We want to find the biaxial strain in the (0001) plane at which WMo3Se5S3 (P3m1) has an effective hole mass of 1.57 mₑ, within 0.04 mₑ. To find it, we use calculations with PBE+D3(BJ), carried out in VASP. Calculations are available only at the following settings: -3, -1.5, 0, +1.5 and +3 %.

Our starting point is +1.5 %, which gives 0.92 mₑ. Too low, then. One result alone does not show the direction, so the next run is at +3 %. The result is 0.82 mₑ. The last step went the wrong way, so the next run is at 0 %, on the other side. It gives 1.06 mₑ.

Since the last step helped but did not go far enough, the next run is at -1.5 %. It gives 1.26 mₑ. A straight line through the last two runs reaches the target at about -3.8 %. The nearest available setting is -3 %, which gives 1.58 mₑ. That is close enough to 1.57 mₑ, and the search stops after five runs.

For reference, the runs described above are collected in the following table, in the order they were carried out.

```
strain (%)  hole mass (mₑ)
1.5                   0.92
3                     0.82
0                     1.06
-1.5                  1.26
-3                    1.58
```